### Finding the biaxial strain in the (001) plane at which Cr3GaN (Pm-3m) reaches a chosen density

Problem: at which biaxial strain in the (001) plane does the density of Cr3GaN (Pm-3m) reach 7.26 g/cm³, within 0.02 g/cm³? We answer this with SevenNet-0 calculations in SevenNet. Calculations are available only at the following settings: -3.6, -2.4, -1.2 and 0 %.

We begin at -2.4 % and obtain 7.29 g/cm³. Physics tells us that stretching a crystal usually lowers its density. With the current value too high, the search moves to 0 %, which gives 7.10 g/cm³. With the target between the values for -2.4 % and 0 %, we choose -1.2 % in between and find 7.20 g/cm³. Between the neighbouring settings -2.4 % and -1.2 % lies the target, 7.26 g/cm³, but neither result is within the tolerance. The search therefore ends without a match. The closest is -2.4 %, giving 7.29 g/cm³. Interpolating in a straight line gives about -2.0 %.